Search over strain along [0001] under uniaxial stress for a target volume per atom of MgZnO2 (P3m1)

A search was made for the strain along [0001] under uniaxial stress that brought the volume per atom of MgZnO2 (P3m1) to 11.789 Å³, within 0.010 Å³, using calculations with PET-MAD-S 1.6 in UPET 0.3.1. Only the settings -3, -1.5, 0, +1.5 and +3 % were accessible to the calculations.

The first run, at +1.5 %, gave 11.860 Å³.

The current value was too high, and because stretching a crystal usually gives it more volume, the search turned to the side this implied. At -1.5 % the result was 11.726 Å³.

From a linear estimate based on the last two runs, the target was expected at about -0.1 %. The next run, at 0 %, gave 11.789 Å³.

As this was within the tolerance, the search stopped at that point.